At which biaxial strain in the (10-10) plane does the minimum direct gap of AlInO3 (R32) reach 2.863 eV, within 0.010 eV? PBEsol calculations in VASP 6.6.1 answer this. Calculations are available only at -2, -1, 0, +1 and +2 %.

At 0 %, the first run yields 2.784 eV. One run cannot show the direction for a value below the target. A run at +2 % is added and gives 2.546 eV. Drawing a straight line through the last two points puts the target near -0.7 %. At -1 %, the nearest available setting, the value is 2.823 eV. Still short of the target after a step in the right direction. Going on to -2 % gives 2.857 eV. This is within the tolerance, so the search ends.